# Finding the biaxial strain in the (111) plane that gives SrSi2 (P4_132) a target maximum zone-centre phonon frequency without LO shift

Using r2SCAN in GPAW 26.7.0, we looked for the biaxial strain in the (111) plane at which the maximum zone-centre phonon frequency without LO shift of SrSi2 (P4_132) equals 454.4 cm⁻¹ to within 3.0 cm⁻¹. The settings open to us are -4.5, -3, -1.5 and 0 %, and no runs are possible in between.

Starting from 0 %, the result is 414.0 cm⁻¹.

Since the extreme setting we began with gave a value that was too low, the search could only proceed in one direction. Running -1.5 % next gave 434.1 cm⁻¹.

A linear estimate based on the last two runs suggests about -3.0 %, so the next run is at -3 %, which comes out at 454.2 cm⁻¹.

That is close enough to the target of 454.4 cm⁻¹, and no further runs are needed.